### Finding the biaxial strain in the (001) plane that gives HfO2 (rutile) a chosen in-plane stress

Our task is to find the biaxial strain in the (001) plane at which HfO2 (rutile) has an in-plane stress of 3.1 GPa, within 0.7 GPa. Calculations with PBE, run in VASP, will answer it. Only the settings -2, -1, +1 and +2 % are open to calculation, and no values in between can be tried.

The first run, at -1 %, gives -3.7 GPa. So far the value is too low. Physics gives a clear hint here: more stretching needs more tensile stress. Following that hint, we move to +2 % and obtain 6.8 GPa.

A straight line through the last two runs reaches the target at about +0.9 %. The nearest setting available is +1 %, which gives 3.5 GPa. This result lies within the tolerance, which completes the search.